At which strain along [001] under uniaxial stress does the maximum atomic spin moment of MnAlFeSb (P2_1) reach 2.289 μB, within 0.010 μB? We answer this with PBE calculations in VASP 6.6.1. Runs can be performed at -3, -1.5, 0, +1.5 and +3 %, but not at any intermediate setting.

The first calculation, at 0 %, yields 2.383 μB. The value is above the target. A second run at +3 % is needed to find the direction, and gives 2.492 μB.

A linear estimate from the last two results points to about -2.6 %, so we run at -3 % and obtain 2.291 μB. This lies within the tolerance, which completes the search.

All the runs described above appear in the following table, in the order in which they were made.

```
strain (%)  max. spin moment of an atom (μB)
0                                      2.383
3                                      2.492
-3                                     2.291
```